Which of these 8 crystals of space group R-3 has a minimum direct gap of 6.066 eV, within 0.100 eV? We calculate the minimum direct gap one candidate at a time, using revTPSS in VASP. Before these calculations, the structures were relaxed with PBE. Candidates and their known mean atomic mass:

| candidate | mean atomic mass (u) |
|---|---|
| AlGaF6 | 26.3 |
| InFeO3 | 43.7 |
| La2HfPbO6 | 76.0 |
| Li2IrReO6 | 48.8 |
| ZrCdB2O6 | 32.1 |
| ZrHgB2O6 | 40.9 |
| GaFeO3 | 34.7 |
| La2TiPbO6 | 62.9 |

Guide for the choice: among crystals of space group R-3, a higher mean atomic mass has mostly come with a smaller minimum direct gap in earlier results. GaFeO3 is calculated first and gives 1.158 eV. The result is below target. We move to a lower mean atomic mass and pick AlGaF6 (26.3 u). Result: 6.035 eV. That matches the target of 6.066 eV. This is the crystal sought.